Step by step: reaching a chosen density of states near the Fermi level in ScFeRh (Imma) by changing the share of Fe replaced by Co

At which share of Fe replaced by Co does the density of states near the Fermi level of ScFeRh (Imma) reach 1.049 states/eV per atom, within 0.010 states/eV per atom? We answer this with calculations using PBE in VASP 6.6.1. Runs are available at 0, 25, 50, 75 and 100 % and at no other settings.

The first run, at 75 %, gives 1.019 states/eV per atom.

Since the value is too low and one run gives no direction, we probe at 100 %. This gives 1.075 states/eV per atom. This search does not succeed. The neighbouring settings 75 % and 100 % give results on either side of the target of 1.049 states/eV per atom, but both are outside the tolerance. The closer result belongs to 100 %, at 1.075 states/eV per atom. Joining the two results with a straight line, we would expect the target at about 88 %.